The problem is to find the thickness of a film with (100) faces at which the mean nearest-neighbour distance of TiCrSi2 (Imm2) reaches 2.4502 Å, within 0.0020 Å. Calculations with MACE-MPA-0 in MACE are used to answer it. Only the settings 4.4, 5.9, 7.4 and 8.9 Å may be used for runs. Intermediate values are not accessible.

Starting at 7.4 Å, we obtain 2.4568 Å. The value exceeds the target, but one run does not tell us which way to proceed. We therefore try 8.9 Å, which gives 2.4569 Å. The last step went in the wrong direction, so the next run is made on the other side, at 5.9 Å. It gives 2.4510 Å. The result therefore meets the target within the tolerance. In total, three runs were needed.